Which biaxial strain in the (0001) plane gives GaBPN (P3m1) a density of 4.266 g/cm³, within 0.010 g/cm³? Runs with PBEsol in VASP settle it. Calculations are limited to the settings 0, +1.2, +2.4 and +3.6 %.

We start at 0 % and obtain 4.452 g/cm³. The value so far is too high. Since stretching a crystal usually lowers its density, the next setting is +1.2 %, which gives 4.359 g/cm³. A straight line through the last two runs reaches the target near +2.4 %. The nearest available setting is +2.4 %, which gives 4.268 g/cm³. The result is close enough to 4.266 g/cm³, and the search ends here.